Our aim is a mean nearest-neighbour distance of 2.1277 Å for Ba2HfTiO6 (Amm2), within 0.0010 Å. The setting to vary is the biaxial strain in the (001) plane, and each run is a MACE-MPA-0+D3(BJ) calculation in MACE 0.3.16. Runs can be done at -2, -1, 0, +1 and +2 %, but not at any setting in between or beyond.

A first calculation at +1 % yields 2.1393 Å.

The current result is too high. Given that stretching a crystal usually moves its atoms apart, the setting -1 % is the sensible next step, and it yields 2.1282 Å. That meets the target of 2.1277 Å. The search is complete after two runs.